Calculations with SIESTA 5.4.2 at the PBE+SOC level are used to find the biaxial strain in the (0001) plane at which K2SnBiAsS6 (P3) has a band gap of 1.050 eV ± 0.008 eV. Structure relaxation was carried out with r2SCAN prior to the calculations reported here. The data set contains runs at 0, +1, +2 and +3 % and at no other settings.

Starting value: 1.102 eV at 0 %. Result of the first run, at an extreme setting: too high. Settings on one side are therefore excluded, and +2 % is run next. It gives 0.999 eV.

From the last two points, a straight line predicts the target at about +1.0 %. Running at +1 %, the nearest available value, gives 1.052 eV. This value meets the target within the tolerance, and the search is finished after three runs.

For reference, the complete list of runs follows, ordered by time of execution.

| strain (%) | band gap (eV) |
|---|---|
| 0 | 1.102 |
| 2 | 0.999 |
| 1 | 1.052 |